We want the biaxial strain in the (0001) plane at which the volume per atom of Si4Ge3Sn4C5 (P3m1) comes to 17.894 Å³, give or take 0.080 Å³, and we are finding it with rev-vdW-DF2 in VASP. For now, the set of settings we can run is limited to -2.4, -1.2, 0, +1.2 and +2.4 %.

At 0 %, the starting point, the result is 17.303 Å³. So far the result is too low. Since stretching a crystal usually gives it more volume, we moved to +1.2 % next, and that gave 17.686 Å³. Drawing a straight line through the last two results puts the target near +1.9 %. We ran the closest available setting, +2.4 %, and got 18.071 Å³. No setting meets the tolerance. The neighbours +1.2 % and +2.4 % bracket the target of 17.894 Å³, with +2.4 % nearer at 18.071 Å³. Drawing a straight line between their results, we would expect 17.894 Å³ at about +1.8 %.